Among 9 crystals of space group P6_3mc, which one has a band gap of 1.0 eV, within 0.1 eV? We calculate the band gap one candidate at a time with PBEsol in Quantum ESPRESSO 7.5. To start with, this is the mean nearest-neighbour distance of each candidate from earlier calculations:

| candidate | mean nearest-neighbour distance (Å) |
|---|---|
| HgZnTe2 | 2.681 |
| MgScPtSi | 2.652 |
| Zn3SeS2 | 2.337 |
| BaGeO3 | 2.090 |
| Al3BN4 | 1.700 |
| LiAlPI | 2.415 |
| CuS | 2.211 |
| VInC2 | 1.943 |
| TiSi2C3 | 1.911 |

Earlier results for crystals of space group P6_3mc show that a larger mean nearest-neighbour distance mostly goes with a smaller band gap, and we use that to pick the next candidate.

Beginning with CuS, we get a band gap of 0.0 eV.

The value is too low. The next choice is therefore TiSi2C3, which has a smaller mean nearest-neighbour distance of 1.911 Å, and its result is 1.1 eV.

With that result, close to 1.0 eV, this crystal is the one the search was looking for.